### Locating the strain along [0001] under uniaxial stress at which BaTiFe2O6 (R3) reaches a set minimum direct gap

Target: a minimum direct gap of 3.120 eV for BaTiFe2O6 (R3), give or take 0.020 eV. The setting to find is the strain along [0001] under uniaxial stress. Calculations are done with HSEsol in VASP 6.6.1. Structure relaxation was done separately, with r2SCAN. The available settings are -1, 0, +1 and +2 %. There are no runs at any other setting.

The first run is at 0 % and gives 3.086 eV.
Too low, and one run alone gives no direction. At +1 % the result is 3.012 eV.
The step went the wrong way, so we switch sides to -1 %. It gives 3.161 eV.
The search ends without a match. The target of 3.120 eV falls between the results for -1 % and 0 %, which are neighbours, but both miss the tolerance. 0 % comes closest with 3.086 eV. Interpolating linearly gives about -0.5 % for the target.